## The formation energy of CdSiAs2 (I-42d) as a function of share of As replaced by Sb

The aim here is to find the share of As replaced by Sb that gives CdSiAs2 (I-42d) a formation energy of 0.0941 eV/atom, within 0.0090 eV/atom. I ran the calculations with PBEsol in VASP 6.6.1. The settings are limited to 0, 25, 50, 75 and 100 %, so any run has to use one of them.

My first run was at 25 %. It gave -0.0351 eV/atom. The result lies below the target, but one run says nothing about the direction, so I added a run at 0 %. That gave -0.0948 eV/atom.

Drawing a straight line through the last two results, I expected the target near 79 %. The closest setting I could use was 75 %, which gave 0.0552 eV/atom. A linear estimate from the last two runs points to about 94 %. I used 100 %, the closest available setting, and it gave 0.0913 eV/atom. Since this lies within the tolerance, no further runs were needed. The search took four runs in total.

For reference, here are all of these runs in the order they were carried out.

| share replaced (%) | formation energy (eV/atom) |
|---|---|
| 25 | -0.0351 |
| 0 | -0.0948 |
| 75 | 0.0552 |
| 100 | 0.0913 |